The aim is to find the thickness of a film with (0001) faces at which MgTiO3 (R-3) has a mean nearest-neighbour distance of 1.85 Å, to within 0.01 Å. Calculations use SevenNet-l3i5 in SevenNet. The available runs cover 4.7, 9.4, 14 and 18.7 Å and no other settings.

We start at 9.4 Å and obtain 1.87 Å. This is too high, and one run does not show which way to go. A second run at 18.7 Å gives 1.89 Å.

The last step went the wrong way, so the next run is at 4.7 Å, on the other side. It gives 1.84 Å. With this, the target is met and the search is complete.

Below, the runs described above are listed in the sequence in which they were made.

```
thickness (Å),mean nearest-neighbour distance (Å)
9.4,1.87
18.7,1.89
4.7,1.84
```